Calculations with PBE in GPAW determine the strain along the line at right angles to a shortest lattice vector under uniaxial stress at which the mean nearest-neighbour distance of GeSe (single layer) comes to 2.5486 Å, within 0.0020 Å. Runs are available only at -1.6, -0.8, 0, +0.8 and +1.6 %.

At 0 %, the first result is 2.5625 Å. It is known that stretching a crystal usually moves its atoms apart. The value so far being too high, -1.6 % was chosen next and gave 2.5457 Å. A setting between -1.6 % and 0 %, -0.8 %, is tried next because the target lies there. It gives 2.5540 Å. Settings -1.6 % and -0.8 % are next to each other and their results enclose the target of 2.5486 Å. Neither is close enough. The closer of the two is -1.6 %, at 2.5457 Å. On a straight line between them, the target lies near -1.32 %.